The aim was to find which of 8 crystals that contain germanium has a Fermi velocity of 11.232 ×10⁵ m/s, within 0.300 ×10⁵ m/s. Candidates were calculated one after another using PBE+SOC in VASP 6.6.1. The geometries come from an earlier relaxation with PBEsol. The table below gives the known mean atomic mass for each candidate.

```
candidate  structure  mean atomic mass (u)
GeSn2C          Pmm2                  80.5
WSiGe           I4mm                  94.9
SiGe2         I4/mmm                  57.8
GePb2C           R3m                 124.8
SnGeSiC         Pmm2                  57.9
SiGe       NiAs type                  50.4
GeSn2C           R3m                  80.5
Si2GeC           R3m                  35.2
```

In earlier results for crystals that contain germanium, crystals whose mean atomic mass is higher mostly have a lower Fermi velocity. We rely on this trend when selecting candidates.

1. The first calculation, for GeSn2C (Pmm2), gave 7.354 ×10⁵ m/s.
2. With the result below the target, we turned to SiGe, whose mean atomic mass of 50.4 u is lower. It yielded 11.269 ×10⁵ m/s.

It is therefore the crystal that was looked for. The search required two runs.